The biaxial strain in the (010) plane is sought at which the minimum direct gap of WMo3S8 (Imm2) comes to 1.48 eV, within 0.01 eV. The minimum direct gap is calculated with LDA in SIESTA 5.4.2. Given: calculations can be carried out at 0, +0.5, +1 and +1.5 % and at no intermediate or further setting.

First run, at +1.5 %: 1.29 eV.

Since the first run already sat at an end of the range and came out too low, every remaining candidate lies on one side of it. Next: +1 %. Result: 1.38 eV.

The last two runs, joined by a straight line, put the target near +0.44 %. Run at +0.5 %, the closest available: 1.48 eV.

That meets the target of 1.48 eV within the tolerance, so no further run is needed.